**Looking through crystals that contain indium for a target value of shear modulus**

Target: a shear modulus of 72.1 GPa, within 4.0 GPa, for one of 16 crystals that contain indium. Calculations are done one at a time with PET-OMat-S in UPET. Each candidate already has a calculated mean nearest-neighbour distance. These are:

```
candidate     structure  mean nearest-neighbour distance (Å)
Al3GaIn2Sb6        P3m1                                2.728
InPb          CsCl type                                3.389
AlGaIn2As4         P3m1                                2.554
InTlCu2Se4          I-4                                2.502
Mn4In5Ni         P4/mmm                                2.826
Ga2InN3            P3m1                                2.006
TmInFe2         Heusler                                2.817
Al4In2BiAs4P       P3m1                                2.522
ScInN2           P4/mmm                                2.303
AlIn2N3              Cm                                2.017
InAlN2           P4/mmm                                2.220
Al8GaInAs10          Cm                                2.487
Mn6GaInC2         Fm-3m                                2.093
Mn6GaInC2          R-3m                                2.083
InNiAu2          P4/mmm                                2.879
In5As2N3          I-4m2                                2.321
```

For crystals that contain indium, earlier results link a larger mean nearest-neighbour distance with a lower shear modulus in most cases. Candidates are picked with this in mind.

First candidate: Mn6GaInC2 (R-3m), with a shear modulus of 67.2 GPa. The result lies below the target. The next candidate therefore has a smaller mean nearest-neighbour distance: AlIn2N3, at 2.017 Å, which gives 70.2 GPa. This is the crystal that was looked for, so the search stops here.